The aim is to find, by calculation with WC in GPAW, the pressure for which the density of Nb3Sb (Pm-3n) equals 9.390 g/cm³ within 0.020 g/cm³. Calculations are available at 0, 3, 6 and 9 GPa and at no other settings.

The search opens with a run at 0 GPa, which gives 9.253 g/cm³. The value so far is too low. Since pressure raises the density, the next setting is 3 GPa, which gives 9.399 g/cm³. That is close enough to the target of 9.390 g/cm³, so no further run is needed.